For AlN (wurtzite), the isotropic strain is varied until the volume per atom comes to 10.59 Å³, within 0.05 Å³. The calculations use LDA in the unnamed code. Calculations are limited to 0, +0.6, +1.2, +1.8, +2.4 and +3 %.

The first run, at 0 %, gives 10.21 Å³.

A stretched lattice has more volume per atom. With the value too low, +0.6 % is the next setting, and it yields 10.40 Å³.

A straight line through the last two runs reaches the target at about +1.20 %. The nearest available setting is +1.2 %, which gives 10.58 Å³.

This is within the tolerance, and the search ends after three runs.

All runs described above are listed below in the order in which they were made.

| strain (%) | volume per atom (Å³) |
|---|---|
| 0 | 10.21 |
| 0.6 | 10.40 |
| 1.2 | 10.58 |